Matching a wanted mean nearest-neighbour distance among crystals that contain lead

This report tracks a search among 16 crystals that contain lead for a mean nearest-neighbour distance of 2.32 Å within 0.06 Å, using PBE in GPAW, one candidate per run.

For guidance, the table gives the mean atomic mass of every candidate, already known.

```
candidate           mean atomic mass (u)
BaPbTeSe (R3m)                    137.78
Ge3Sn2Pb4C3 (P3m1)                110.01
PbSb (rock salt)                  164.48
SnPb2O4 (I4/mmm)                   85.30
HfTiPb2O6 (Amm2)                   73.68
Li9Pb4 (P6_3/mmc)                  68.56
LuTaPb2O6 (R3)                     86.63
Si6SnPb (R3m)                      61.80
Li2CdPb (Heusler)                  83.37
SrPb3 (Cu3Au type)                177.30
Be3Pb3Se4S2 (P4mm)                 85.72
BaPb3Te4 (Pm-3m)                  158.67
NaLi2Pb (Heusler)                  61.02
Si3PbC4 (P3m1)                     42.44
CuPbH4 (P4/mmm)                    45.80
PtPb2 (P31m)                      203.16
```

The choice is guided by earlier results for crystals that contain lead: there, a higher mean atomic mass mostly means a larger mean nearest-neighbour distance.

We start with PbSb. Its mean nearest-neighbour distance comes out as 3.18 Å. This is too high, so next is a crystal with a lower mean atomic mass: Be3Pb3Se4S2, with 85.72 u. It gives 2.35 Å. This is the crystal that was looked for, and the search ends.